At which biaxial strain in the (001) plane does the in-plane stress of Ti2CdPb (Pmmm) come to −1.14 GPa, within a tolerance of 0.20 GPa? To answer this, a series of PET-OMAD-S calculations was run in UPET. Calculations are available only at -1.5, -0.75, +0.75 and +1.5 %, so the answer can be given only in terms of these settings.

The first setting tried is −1.5 %, which gives −2.46 GPa. The value obtained so far is too low, and since more stretching needs more tensile stress, the next run was placed at +0.75 %, which gave 1.06 GPa. A linear estimate from the two latest runs gives about −0.66 % for the target, and the nearest available setting, −0.75 %, produces −1.25 GPa. With this value inside the tolerance, the search is complete, having taken three runs in total.